### Finding a suitable formation energy among crystals of space group C2 that contain sulfur

Among 10 crystals of space group C2 that contain sulfur, the aim was to find one with a formation energy of -0.534 eV/atom, within 0.020 eV/atom. Each candidate was calculated separately with PET-MAD-S 1.6 in UPET 0.3.1. For all candidates, the mean atomic mass was already available, as shown in the table.

| candidate | mean atomic mass (u) |
|---|---|
| In2Cu2SeS3 | 66.49 |
| Li2In2SeS3 | 52.33 |
| In2Cu2TeSe2S | 84.29 |
| Ga2Cu2Te3S | 85.17 |
| Si4Se7S | 58.10 |
| In2Au2SeS3 | 99.84 |
| Zn6Te4SeS | 84.48 |
| MgAlInTe2S2 | 69.35 |
| In2Ag2SeS3 | 77.57 |
| In2Cu2Te3S | 96.45 |

Among crystals of space group C2 that contain sulfur, a higher mean atomic mass had mostly come with a higher formation energy in earlier results, so this trend was followed when picking candidates. The first candidate was Ga2Cu2Te3S, with a calculated formation energy of -0.425 eV/atom. This was too high, so a crystal with a lower mean atomic mass was chosen next: In2Cu2TeSe2S, whose mean atomic mass was 84.29 u. It gave -0.523 eV/atom. Since this was close enough to -0.534 eV/atom, this crystal was the one looked for and the search ended after two runs.